Which of 9 crystals of space group P4/mmm has a mean nearest-neighbour distance of 2.7754 Å, within 0.0300 Å? We calculate the mean nearest-neighbour distance with PBEsol in VASP, one candidate at a time. Here is the mean atomic mass of each candidate, known before the search begins.

| candidate | mean atomic mass (u) |
|---|---|
| Ca3GaN3 | 33.1 |
| HgCdSe2 | 117.7 |
| HgPbTeSe | 153.6 |
| Ca2Cd2SO3 | 48.1 |
| LiPd2Bi | 107.2 |
| Mg3ZnSe3S | 50.9 |
| TaNb | 136.9 |
| LaTi2AgO6 | 43.9 |
| NiRuGe2 | 76.3 |

When we look at earlier results for crystals of space group P4/mmm, a higher mean atomic mass tends to go with a larger mean nearest-neighbour distance. That gives us a sensible way to choose. Starting with Ca2Cd2SO3, we get a mean nearest-neighbour distance of 2.3101 Å. To bring the value up toward the target, we try LiPd2Bi, with a higher mean atomic mass of 107.2 u. The result is 2.7805 Å. This lies within the tolerance, so the search ends with this crystal.